The search covers 14 films that contain tellurium and seeks a surface energy of 0.71 J/m², within 0.01 J/m², using Stillinger-Weber in LAMMPS for one candidate after another.

The following table gives the mean nearest-neighbour distance of each candidate from earlier calculations.

| candidate | crystal structure | film | mean nearest-neighbour distance (Å) |
|---|---|---|---|
| ZnHgTeSe(11-20) | P3m1 | 10.8 Å | 2.5503 |
| ZnTe(110) | zinc blende | 6.4 Å | 2.6421 |
| Zn2Cd3TeSe4(010) | Cm | 8.6 Å | 2.5401 |
| Zn4CdTeSe4(11-20) | R3m | 8.2 Å | 2.4949 |
| HgZnTe2(110) | I-42d | 6.7 Å | 2.6839 |
| Zn3Te2S(100) | I-4m2 | 6.3 Å | 2.5035 |
| Hg4TeSeS2(010) | Cm | 10.8 Å | 2.5816 |
| CdHg2Te3(010) | Imm2 | 13.8 Å | 2.7984 |
| Zn5Te2Se3(100) | Imm2 | 8.2 Å | 2.4960 |
| Cd4HgTe4Se(010) | Imm2 | 11.4 Å | 2.7371 |
| ZnCdTe2(11-20) | R3m | 9.0 Å | 2.6811 |
| Zn4CdTe4S(100) | Imm2 | 8.7 Å | 2.5479 |
| Zn3TeSeS(11-20) | P3m1 | 8.2 Å | 2.4392 |
| Zn5Te4Se(11-20) | R3m | 8.5 Å | 2.5837 |

Among films that contain tellurium, a larger mean nearest-neighbour distance mostly goes with a lower surface energy, according to earlier results. The search uses this to choose candidates.

Zn5Te2Se3(100) comes first and gives 0.82 J/m². That is too high, so the next candidate has a larger mean nearest-neighbour distance: Zn5Te4Se(11-20), with a mean nearest-neighbour distance of 2.5837 Å. It gives 0.73 J/m². Too high. A candidate with a larger mean nearest-neighbour distance follows, namely ZnTe(110) at 2.6421 Å, and yields 0.72 J/m². With this match, the search concludes after three runs.